The band gap of LiS (P6_3/mmc) and the share of S replaced by Se needed to reach a given value

For LiS (P6_3/mmc), we look for the share of S replaced by Se that brings the band gap to 1.10 eV, allowing a deviation of 0.05 eV, and we do so by running r2SCAN calculations in VASP 6.6.1. We should keep in mind that runs are possible only at 0, 25, 50, 75 and 100 %.

Starting at 75 %, we obtain 0.63 eV. Since the result is too low and one point does not reveal the direction, we try 50 % next and obtain 0.84 eV. The straight line through the two most recent runs crosses the target at about 19 %. Taking the closest available setting, 25 %, we find 1.07 eV. That falls within the tolerance, so no further runs are needed, and the search is complete after three runs.

All of the runs described above appear in the table below, which keeps them in the order in which they were made.

| share replaced (%) | band gap (eV) |
|---|---|
| 75 | 0.63 |
| 50 | 0.84 |
| 25 | 1.07 |